**Setting the density of FePt3 (P4/mmm) by varying the biaxial strain in the (001) plane**

For FePt3 (P4/mmm), the density depends on the biaxial strain in the (001) plane. The aim is a density of 17.606 g/cm³, within 0.020 g/cm³. We calculate it with MACE-MPA-0 in MACE 0.3.16. Runs are possible at 0, +1.2, +2.4 and +3.6 %, and at no other setting.

The search starts at +3.6 %, which gives 17.307 g/cm³. So far the result is too low. It is known that stretching a crystal usually lowers its density. The search therefore moves to +2.4 %. The value there is 17.454 g/cm³. A linear estimate from the last two results points to about +1.2 %. We take the closest setting, +1.2 %, and obtain 17.618 g/cm³. This lies within the tolerance of the target, so the search ends.